Task: find the share of Ga replaced by Al at which GaBAsN (P-6m2) has a volume per atom of 14.960 Å³ (tolerance 0.040 Å³). Calculations are run with PBEsol+D3(BJ) in GPAW. The available settings are limited to 0, 33.3, 66.7 and 100 %.

At 100 %, 14.619 Å³ is obtained.
Since the first run, at the outermost setting, came out too low, the search is confined to the settings on one side of it. The next run, at 66.7 %, gave 14.818 Å³.
The linear estimate is about 43 %. Nearest setting: 33.3 %. Result: 15.042 Å³.
No setting meets the tolerance. The target of 14.960 Å³ lies between the results for 33.3 % and 66.7 %, which are neighbouring settings, but neither result is close enough. The closest is 33.3 %, with 15.042 Å³. A straight line between the two results reaches the target at about 46 %.